### Search among crystals with the half-Heusler structure for a target elastic constant C44

Which of 9 crystals with the half-Heusler structure has an elastic constant C44 of 11 GPa, within 2 GPa, is determined with PET-MAD-S 1.6 in UPET 0.3.1, the elastic constant C44 being calculated for one candidate at a time. The table below lists the formation energy of the candidates as known from earlier calculations.

| candidate | formation energy (eV/atom) |
|---|---|
| MgAuSb | -0.475 |
| LiScSn | -0.397 |
| HfNF | -2.598 |
| InAgAu | -0.077 |
| PdPtSi | -0.732 |
| AlGaAu | -0.347 |
| HfPtSi | -1.086 |
| AlCuRu | 0.217 |
| BaHF | -2.425 |

For crystals with the half-Heusler structure, a higher formation energy has mostly been found together with a lower elastic constant C44. The next candidate is chosen on this basis. For HfPtSi, taken first, the elastic constant C44 is found to be 79 GPa. Since the target has been exceeded, InAgAu is chosen for its higher formation energy of -0.077 eV/atom, and it gives 2 GPa. With a straight line through the last two results, the target is placed at a formation energy of about -0.195 eV/atom. Of the candidates left, AlGaAu is nearest, at -0.347 eV/atom, and the result is 40 GPa. From the results so far and the rule that guided the search, the wanted crystal is expected to have a formation energy between -0.347 eV/atom and -0.077 eV/atom. No untried candidate falls in this range, so the search is ended here. The closest result was obtained for InAgAu, with 2 GPa.